Selecting among crystals of space group R3m by band gap

To find which of 13 crystals of space group R3m has a band gap of 1.4 eV within 0.1 eV, candidates are calculated singly with HSE06+D3(BJ)-ATM in the unnamed plane-wave code. Geometries were taken from a prior relaxation with PBEsol. Known values of the mean atomic mass for all candidates are given below.

| candidate | mean atomic mass (u) |
|---|---|
| In2SbAs | 106.6 |
| Si4GeC5 | 24.5 |
| Ga4In4Bi4SbAs3 | 120.0 |
| InAlN2 | 42.5 |
| GaIn3As4 | 89.2 |
| GaIn3P4 | 67.3 |
| Mg2Zn3S5 | 40.5 |
| Ga3AlAs4 | 67.0 |
| GaInBiAs | 117.1 |
| Ga4In4Bi4Sb3As | 125.9 |
| ScZnAlO4 | 28.8 |
| Mg2Zn3Te5 | 88.3 |
| Ga2In2Bi2SbAs | 123.0 |

The choice among crystals of space group R3m is guided by earlier results. Within crystals of space group R3m, a higher mean atomic mass mostly comes with a smaller band gap.

Ga4In4Bi4Sb3As comes first and gives a band gap of 0.0 eV.

Since the value is below the target, GaIn3As4 is chosen for its lower mean atomic mass of 89.2 u. Its result is 0.3 eV.

The result falls short of the target. GaIn3P4, whose mean atomic mass is lower at 67.3 u, follows and gives 1.4 eV.

The search ends with this crystal, which meets the target of 1.4 eV after three runs.